Using VASP 6.6.1 with PBEsol, runs at several values of the biaxial strain in the (0001) plane are made until the mean nearest-neighbour distance of SiC (wurtzite) is within 0.002 Å of 1.884 Å. Runs are available only at the following settings: -1.5, 0, +1.5 and +3 %.

At +1.5 %, the starting point, the result is 1.902 Å. Going to 0 % is the natural next step, because the value is too high and stretching a crystal usually moves its atoms apart. The run at 0 % gives 1.884 Å. That is within the tolerance of the target, so the search ends after two runs in total.